Which of 11 crystals of space group I4/mmm has a transverse speed of sound of 3.847 km/s, within 0.100 km/s? We answer this one candidate at a time. Each calculation uses PET-MAD-S 1.6 in UPET. Earlier calculations give the volume per atom of each candidate. The table lists these values.

| candidate | volume per atom (Å³) |
|---|---|
| Ti2Ta3C5 | 10.8 |
| Zr2Ta3C5 | 11.9 |
| NaLi2Si | 17.1 |
| ZnCd2N2 | 14.4 |
| Hf2Ta3C5 | 11.6 |
| Sc3AlN4 | 10.6 |
| Al | 15.9 |
| ScZn4 | 15.9 |
| Li3AuI4 | 27.5 |
| Li2InPb | 20.8 |
| Cd2PbF6 | 14.3 |

We limit the rule to crystals of space group I4/mmm. For these, earlier results show that a larger volume per atom mostly means a lower transverse speed of sound. The next candidate is chosen accordingly.

The first calculation is for Sc3AlN4. It yields 6.318 km/s.

The result lies above the target. So we move to a larger volume per atom. Li2InPb, with 20.8 Å³, gives 1.486 km/s.

This is too low. So a crystal with a smaller volume per atom comes next. That is Zr2Ta3C5, with a volume per atom of 11.9 Å³. It gives 3.739 km/s.

A linear estimate asks for a volume per atom of about 11.5 Å³. Of the remaining crystals, Hf2Ta3C5 is nearest, with 11.6 Å³. This gives 3.342 km/s.

The value for Hf2Ta3C5 moved further from the target. The tendency with volume per atom does not hold here. The search proceeds. A smaller volume per atom should bring the value up, so Ti2Ta3C5 is chosen, with 10.8 Å³. Its result is 3.901 km/s.

This crystal is the one we were looking for. The search ends.